We want to find the biaxial strain in its plane that brings the mean nearest-neighbour distance of BSb (single layer) to 2.10 Å, within 0.01 Å. The mean nearest-neighbour distance is calculated with LDA, using Quantum ESPRESSO. Calculations can be run only at the following settings: -1, 0, +1 and +2 %.

Starting at 0 %, the calculation gives 2.12 Å.

With the result too high, the choice of the next setting follows from the fact that stretching a crystal usually moves its atoms apart. Running -1 % gives 2.10 Å. This meets the tolerance, and no further runs are needed.